On the pressure needed for a given volume per atom in Ta6NbC7 (R-3m)

To find the pressure that brings the volume per atom of Ta6NbC7 (R-3m) to 10.610 Å³ within 0.020 Å³, runs with PBEsol in VASP are made at several settings. Runs could be performed at 0, 3, 6, 9 and 12 GPa and at no other settings.

Starting at 0 GPa, the value obtained is 10.972 Å³.

The value so far was too high. Since pressure lowers the volume per atom, the next run moved to 3 GPa, which gave 10.878 Å³.

Drawing a straight line through the last two results puts the target near 11.6 GPa, so the next run is at 12 GPa, the closest setting available. It gives 10.618 Å³.

At 12 GPa, with 10.618 Å³, the target of 10.610 Å³ is met.